## Matching a chosen mean nearest-neighbour distance within a set of crystals of space group I-4 that contain selenium

The question here is which of 9 crystals of space group I-4 that contain selenium has a mean nearest-neighbour distance of 2.40 Å, within 0.01 Å. We calculate the mean nearest-neighbour distance one candidate at a time, with LDA in Quantum ESPRESSO. We already have the mean atomic mass of all candidates. Here it is:

```
candidate,mean atomic mass (u)
Sc2CdSe4,74.0
AlPSe4,62.3
HgAl2Se4,81.5
ZnAlGaSe4,68.3
AlCu2BSe4,60.1
ZnGa2Se4,74.4
AlInHgSe4,94.0
Ga2CdSe4,81.1
In2CdSe4,94.0
```

The search draws on a trend seen in earlier results for crystals of space group I-4 that contain selenium: a higher mean atomic mass mostly comes with a larger mean nearest-neighbour distance.

1. To begin, we calculate AlPSe4 and obtain 2.25 Å.
2. The result is below the target. Next is ZnGa2Se4, whose mean atomic mass is higher at 74.4 u, and it comes out at 2.40 Å.

Since the value is within the tolerance, this is the crystal the search was meant to find.